# Among crystals that contain scandium, a crystal with the right band gap

This search aims to find which of 9 crystals that contain scandium reaches a band gap of 1.9 eV, to within 0.1 eV. The calculations use PBE in VASP, one crystal after another.

Previous calculations supply the starting point here, namely the mean nearest-neighbour distance of each candidate:

| candidate | structure | mean nearest-neighbour distance (Å) |
|---|---|---|
| Sc2AlIn3N6 | Fmmm | 2.2063 |
| Sc4SeS2O3 | C2 | 2.2602 |
| ScTaPb4 | F222 | 3.0211 |
| ScTaC2 | P6_3/mmc | 2.2559 |
| ScAl3In2N6 | P3m1 | 1.9873 |
| ScAlB2N4 | P3m1 | 1.6763 |
| Ca2ScTaO6 | Amm2 | 2.0373 |
| KSc2TaO6 | P4mm | 2.0862 |
| YScAl2N4 | Cm | 2.0715 |

For crystals that contain scandium, previous calculations show that those with a larger mean nearest-neighbour distance usually have a smaller band gap, and the search makes use of this trend. The calculation begins with YScAl2N4 and returns 1.1 eV. Being too low, the result points towards a smaller mean nearest-neighbour distance, so ScAlB2N4 is tried next. Its mean nearest-neighbour distance is 1.6763 Å, and it yields 1.9 eV. This is within the tolerance of the target value, so this crystal is the answer.